Which of 10 point defects in crystals that contain hafnium has a change in volume per atom of 0.9 %, within 0.1 %? I calculated the change in volume per atom for one candidate at a time, using r2SCAN in the unnamed code.

Below is the distance to the site's neighbours of each candidate, taken from earlier calculations.

```
candidate  crystal structure                      defect  mean distance to neighbours (Å)
HfFe2            cubic Laves                    12.5% Ta                            2.922
HfN                NiAs type   O-doped, cell of 48 atoms                            2.312
Hf2TiN3               P2_1/m   O-doped, cell of 24 atoms                            2.310
HfCu2P2                P-3m1  Sc-doped, cell of 30 atoms                            2.669
Hf3TiN4                 C2/m   C-doped, cell of 48 atoms                            2.201
ZrHfN2                 P-6m2                     5.56% C                            2.275
Zr4HfN4                 I4/m  Bi-doped, cell of 36 atoms                            2.484
ZrHfV4                 F-43m   W-doped, cell of 24 atoms                            2.988
HfSiC2                 P-4m2   B-doped, cell of 32 atoms                            2.154
HfO2                P4_2/nmc  Gd-doped, cell of 24 atoms                            2.305
```

Among point defects in crystals that contain hafnium, a larger distance to the site's neighbours has mostly gone with a smaller change in volume per atom in earlier results. That guided the choice here.

1. HfFe2 with 12.5% Ta comes first. The calculation gives -1.0 %.
2. The result is below the target, so I took O-doped HfN, with a smaller distance to the site's neighbours of 2.312 Å. It gives 0.0 %.
3. Below the target. C-doped Hf3TiN4 has a smaller distance to the site's neighbours, 2.201 Å, and gives 0.3 %.
4. That is too low, so the next candidate has a smaller distance to the site's neighbours: B-doped HfSiC2, at 2.154 Å. It gives 0.9 %.

This is the crystal in question. The search is finished after four runs.